## Which biaxial strain in its plane gives W2TeSe3 (single layer) the wanted band gap

The question is at which biaxial strain in its plane the band gap of W2TeSe3 (single layer) reaches 1.33 eV, within 0.02 eV. I answered it with PBE calculations in GPAW 26.7.0. Runs are possible only at 0, +0.8, +1.6 and +3.2 %.

Run one, at 0 %: 1.41 eV. With the first run at the limit of the range giving a value that was too high, every remaining setting lies on one side of it. Next in line was +0.8 %, which gave 1.33 eV. This lies within the tolerance of the target, which ends the search.